## Identifying a crystal with a specified effective electron mass among crystals of space group P3m1

A search was undertaken among 12 crystals of space group P3m1 for an effective electron mass of 0.43 mₑ, within 0.02 mₑ. Candidates are treated individually, with PBE+D3 in CP2K. The table below records the minimum direct gap of the candidates, taken from earlier calculations.

<table>
<tr><th>candidate</th><th>minimum direct gap (eV)</th></tr>
<tr><td>Zn3HgTe4</td><td>0.5</td></tr>
<tr><td>Ga2TeSe</td><td>0.4</td></tr>
<tr><td>AlGaBP3</td><td>1.0</td></tr>
<tr><td>Ga4TeSe3</td><td>0.5</td></tr>
<tr><td>LuBiO3</td><td>1.5</td></tr>
<tr><td>ZnPbTe2</td><td>1.3</td></tr>
<tr><td>Al3AsP2</td><td>2.4</td></tr>
<tr><td>Ga3As2P</td><td>0.5</td></tr>
<tr><td>AlIn2AsP2</td><td>0.5</td></tr>
<tr><td>Zn5PbS6</td><td>1.2</td></tr>
<tr><td>Sn4SeS7</td><td>1.2</td></tr>
<tr><td>Si5SnC6</td><td>2.5</td></tr>
</table>

Within crystals of space group P3m1, earlier results suggest that the effective electron mass is mostly larger where the minimum direct gap is larger. The candidates are chosen with this in mind.

The first candidate is Al3AsP2, whose effective electron mass comes out as 0.33 mₑ. As the value is too low, the search moved to a larger minimum direct gap, taking Si5SnC6 (2.5 eV). The outcome was 0.43 mₑ. This crystal meets the requirement, and the search is accordingly closed.